**Finding a crystal with a chosen density among crystals that contain ruthenium**

We look for a crystal with a density of 5.81 g/cm³, give or take 0.10 g/cm³, among 8 crystals that contain ruthenium. Each candidate is calculated in turn with MACE-MPA-0 in MACE 0.3.16.

For every candidate we already know the mean atomic mass, as listed below.

```
candidate           mean atomic mass (u)
CeRu4P12 (Im-3)                       54
IrRuSe4 (P2_1/c)                     102
Co3NiRu3 (R3m)                        77
Sr2RuSnO6 (I4/m)                      49
Ba3ZrRu2O9 (P-3m1)                    57
RuS2 (Pa-3)                           55
TiAlRu2 (P4/mmm)                      69
FeRuPb2O6 (Fm-3m)                     67
```

For crystals that contain ruthenium, earlier calculations show that the density is mostly higher where the mean atomic mass is higher. We made use of this trend when choosing candidates.

For RuS2, the first candidate, the calculated density is 5.97 g/cm³. The result is above the target. We therefore pick CeRu4P12, whose mean atomic mass is lower at 54 u, and obtain 5.78 g/cm³. This crystal is the one the search was after. Finding it took two runs in total.